Looking through crystals that contain silicon for the right band gap

Here is the search for a band gap of 5.687 eV, within 0.200 eV, among 14 crystals that contain silicon. Each candidate was calculated in turn with BLYP in VASP. These calculations start from structures that had already been relaxed with PBE.

The mean atomic mass was already known for every candidate, as listed below.

| candidate | structure | mean atomic mass (u) |
|---|---|---|
| Ti2SiGe | P2/m | 49.11 |
| ZrSi2N4 | Pm | 29.06 |
| ZrPtSi2 | Pmn2_1 | 85.62 |
| CoPtSiGe | Pm | 88.68 |
| SiO2 | P3_121 | 20.03 |
| NbSi4C5 | I-4m2 | 26.53 |
| Si3N4 | Fd-3m | 20.04 |
| SiC | P6_3mc | 20.05 |
| SiGe | Cm | 50.36 |
| Hf3Si3N8 | P-6 | 52.27 |
| TaSi3C4 | P-43m | 39.16 |
| Si3N4 | I-43d | 20.04 |
| TaNb2Si6 | C222 | 59.47 |
| Si3N4 | P6_3/m | 20.04 |

To choose, I relied on what earlier results show for crystals that contain silicon: where the mean atomic mass is higher, the band gap is mostly smaller.

1. First up was CoPtSiGe, with a result of 0.000 eV.
2. Since the result was too low, I moved to a crystal with a lower mean atomic mass, SiC (20.05 u), and got 2.527 eV.
3. That is too low, so the next candidate needed a lower mean atomic mass: SiO2, with 20.03 u. It gave 5.628 eV.

This one fits, and the search ended after three runs.